At what biaxial strain in the (0001) plane does the minimum direct gap of Al2GaInO6 (R3) come to 3.25 eV, within 0.02 eV? This is settled by calculations with PBE in VASP 6.6.1. Runs could be performed at -1, 0, +1 and +2 % and at no other settings.

The initial run at 0 % yields 3.12 eV. This is too low, and a single run does not show which way to go, so a second run is made at -1 %. It gives 3.26 eV. The result meets the target of 3.25 eV within the tolerance, so the search stops here. By interpolation between the runs, the setting for exactly 3.25 eV is about -0.93 %.